A search among crystals that contain gallium for a chosen effective electron mass

Which of 12 crystals that contain gallium has an effective electron mass of 0.709 mₑ, within 0.007 mₑ? To find out, the effective electron mass is calculated with PBEsol+D3(BJ) in GPAW for one candidate at a time. Before these calculations, the structures were relaxed with a different method, PBE. The table below lists the minimum direct gap of each candidate, as known from earlier calculations.

| candidate | structure | minimum direct gap (eV) |
|---|---|---|
| GaAl3As4 | Pm | 1.0 |
| Ga5InP6 | Cm | 1.0 |
| AlGa5N6 | Cm | 2.1 |
| AlGa2AsP2 | P3m1 | 1.2 |
| AlGa2InS6 | Cm | 1.0 |
| AlGa2InO6 | Cm | 2.1 |
| KGaF4 | I4/mcm | 4.7 |
| Ga2AsP | Cm | 0.8 |
| GaInP2 | P-4m2 | 0.7 |
| AlGaIn2O6 | P-6m2 | 1.8 |
| MgZnGa4O8 | F-43m | 2.7 |
| AlGa2InSe6 | Cm | 0.4 |

The search is guided by a trend seen in earlier results for crystals that contain gallium, namely that those with a larger minimum direct gap mostly also have a larger effective electron mass.

Our first calculation is for AlGaIn2O6, and the result is 0.215 mₑ.

This is too low, so the next candidate should have a larger minimum direct gap. We take KGaF4, with a minimum direct gap of 4.7 eV, and obtain 0.705 mₑ.

This crystal therefore meets the target of 0.709 mₑ within the tolerance, and the search ends after two runs.